For HfTiS4 (P-4m2), we ask which pressure gives a density of 5.30 g/cm³, with a tolerance of 0.04 g/cm³, and answer it with PBE runs in CP2K 2026.2. Runs can be performed at 0, 4, 8, 12 and 16 GPa, but not at any intermediate setting.

The first calculation, at 0 GPa, yields 5.08 g/cm³. The result so far is too low. Since pressure raises the density, we move to 4 GPa, which gives 5.29 g/cm³. This is within the tolerance, so the search ends here after two runs.